The aim was to find the number of layers for which the ionisation energy of As (Cmce) equals 4.55 eV to within 0.02 eV. To this end, r2SCAN+rVV10 calculations were run with VASP. Prior to these calculations, the structures were relaxed with r2SCAN+D3(BJ). Runs are available at 1, 2, 3 and 5 layers only.

Initially, 2 layers was used, and 4.64 eV was obtained. With the value above the target and only one run available, a second point was required. At 1 layer, 4.89 eV was obtained.

As the last step was in the wrong direction, 5 layers, on the other side, was tried next. The result was 4.48 eV. The runs at 2 layers and 5 layers lie on either side of the target. Accordingly, 3 layers was tried next, yielding 4.55 eV. The target of 4.55 eV is thus met within the tolerance, and the search is ended after four runs.